On finding a specified minimum direct gap among crystals that contain zirconium

The target is a minimum direct gap of 4.11 eV, with a tolerance of 0.08 eV, and the candidates are 13 crystals that contain zirconium. Their minimum direct gap is calculated individually with rev-vdW-DF2 in Quantum ESPRESSO. From earlier calculations, the mean nearest-neighbour distance of the candidates is as follows.

```
candidate  structure  mean nearest-neighbour distance (Å)
ZrSnSe2S2       P3m1                                 2.64
PbZrO3          P4mm                                 2.15
ZrHf2Se5S         Cm                                 2.63
ZrBr4           P2/c                                 2.56
ZrSnF6          P2/c                                 2.10
ZrSeS           P3m1                                 2.61
ZrHfS4          C2/m                                 2.55
ZrSO            P3m1                                 2.28
Zr2Hf3S10       C2/m                                 2.55
ZrSe2      CdI2 type                                 2.70
ZrHf4Se10      P-3m1                                 2.68
ZrHfSe3S          Cm                                 2.62
ZrHfS4         P-3m1                                 2.56
```

For crystals that contain zirconium, previous calculations indicate that the minimum direct gap is mostly smaller where the mean nearest-neighbour distance is larger. The candidates are selected on this basis.

The first calculation, for ZrSnSe2S2, yields a minimum direct gap of 0.85 eV.

This is too low, so a crystal with a smaller mean nearest-neighbour distance is taken next: ZrSnF6, with a mean nearest-neighbour distance of 2.10 Å. It gives 4.10 eV.

At 4.10 eV, the value for ZrSnF6 lies within the tolerance, which concludes the search after two runs.